Adjustment of strain along [0001] under uniaxial stress to obtain a given uniaxial stress in Si9Ge5 (R3m)

The aim is to find the strain along [0001] under uniaxial stress for which Si9Ge5 (R3m) has a uniaxial stress of 1.27 GPa, to within 0.20 GPa. Calculations with PBE, carried out in VASP 6.6.1, serve this purpose. Results can be obtained at -1.5, -0.75, +0.75 and +1.5 %, and at no other settings.

A first calculation is carried out at +1.5 % and returns 2.37 GPa. The result so far is too high. The relation that more stretching needs more tensile stress determines the side on which the search continues, and the calculation at +0.75 % yields 1.20 GPa. This value lies within the tolerance, and the search concludes. The exact target of 1.27 GPa would, according to interpolation between the runs, be attained at about +0.795 %.